Data for crystals that contain silver: locating a given elastic constant C11

Which of 13 crystals that contain silver has an elastic constant C11 of 155.72 GPa, within 6.00 GPa? To answer this, the elastic constant C11 is calculated for one candidate at a time with PET-OMat-S in UPET 0.3.1. Previous calculations give the formation energy for each of the candidates. These values are set out in the table that follows.

\begin{tabular}{lr}
\hline
candidate & formation energy (eV/atom) \\
\hline
Co2AgIr (P4/mmm) & 0.3679 \\
Zr2CuAgSi4 (P-4m2) & -0.4231 \\
In2NiAg (Heusler) & 0.0380 \\
Ni2Cu3Ag3 (P-6m2) & 0.2727 \\
Ca3Ag3AsP2 (P-6) & -0.7649 \\
Mn2ZnAg (P4/mmm) & 0.1764 \\
AlGaAg (R-3m) & 0.0117 \\
NiAg (WC type) & 0.2829 \\
Co2Cu2Ag (R3m) & 0.2545 \\
NiCu4AgSn2 (R3m) & 0.0394 \\
GaCu2Ag (F-43m) & 0.0252 \\
TaCo2Ag (P4/mmm) & 0.0969 \\
Co3NiCu8Ag4 (P3m1) & 0.2091 \\
\hline
\end{tabular}

In earlier results for crystals that contain silver, a higher elastic constant C11 was mostly found where the formation energy was higher. This relation, limited to crystals that contain silver, is used to select candidates.

The first calculation, for GaCu2Ag, yields 105.39 GPa.

Too low, so the search moves to a higher formation energy. Co2Cu2Ag, at 0.2545 eV/atom, yields 245.25 GPa.

A linear estimate based on the last two results puts the required formation energy at about 0.1077 eV/atom. The nearest candidate left is TaCo2Ag, with 0.0969 eV/atom, and the calculation gives 293.31 GPa.

With TaCo2Ag the result moves the wrong way, so the formation energy is only a rough guide. The search continues from here. Since the result exceeds the target, In2NiAg is chosen next for its lower formation energy of 0.0380 eV/atom. Its value is 103.94 GPa.

This is too low, so the next candidate has a higher formation energy: NiCu4AgSn2, with 0.0394 eV/atom. It gives 153.90 GPa.

The target is reached with NiCu4AgSn2, at 153.90 GPa.